Among 10 crystals that contain niobium, we look for one with a formation energy of -1.723 eV/atom, within 0.050 eV/atom. Each candidate is calculated in turn with r2SCAN in GPAW. The candidates and their known mean atomic masses are as follows.

\begin{tabular}{lrr}
\hline
candidate & structure & mean atomic mass (u) \\
\hline
NbAlNi2 & Heusler & 59 \\
Nb3GeSnC3 & Pmm2 & 63 \\
NbPtMo2 & P4\_2/mmc & 120 \\
Ti3NbN4 & P4/mmm & 37 \\
Nb3WC2 & Cm & 81 \\
TaNb3N5 & Cm & 59 \\
NbN & P6\_3/mmc & 53 \\
Ti3Nb2MoN6 & P4/mmm & 42 \\
Nb2AlC & P6\_3/mmc & 56 \\
Nb4CN2 & I4/mmm & 59 \\
\hline
\end{tabular}

Earlier results for crystals that contain niobium show that those with a higher mean atomic mass mostly have a higher formation energy. This guides the choice among the candidates.

Starting with Nb4CN2, we obtain a formation energy of -0.992 eV/atom. The result is above the target. We turn to Ti3NbN4, whose mean atomic mass is lower at 37 u, and obtain -1.717 eV/atom. Its value matches the target of -1.723 eV/atom within the tolerance, so this is the crystal the search looked for.